Calculations with PBE in VASP are used to find which of 10 crystals of space group I4/mmm has a volume per atom of 8.68 Å³. Candidates are taken one by one, and a deviation of up to 0.80 Å³ is accepted. The candidates and their known mean atomic masses are as follows.

| candidate | mean atomic mass (u) |
|---|---|
| AuRe2 | 189.80 |
| ZnBe2Te5 | 90.18 |
| TaGa3 | 97.53 |
| Hf2Cl | 130.81 |
| Tl2As | 161.23 |
| Lu2BiN2 | 117.39 |
| Sn2Sb3Te | 121.72 |
| MoH3 | 24.74 |
| YNi2P2 | 53.65 |
| CoC2 | 27.65 |

The search relies on a trend seen in earlier results for crystals of space group I4/mmm. Those with a higher mean atomic mass mostly have a larger volume per atom.

1. Hf2Cl is calculated first. The result is 21.44 Å³.
2. Since the value is too high, YNi2P2 is chosen next for its lower mean atomic mass, 53.65 u. It gives 14.16 Å³.
3. The value lies above the target, so the next candidate needs a lower mean atomic mass. MoH3, with 24.74 u, gives 5.81 Å³.
4. A straight line through the last two results puts the target at a mean atomic mass of about 34.68 u. Of the remaining candidates, CoC2 comes nearest, with 27.65 u, and gives 8.52 Å³.

This is the crystal the search was aiming for.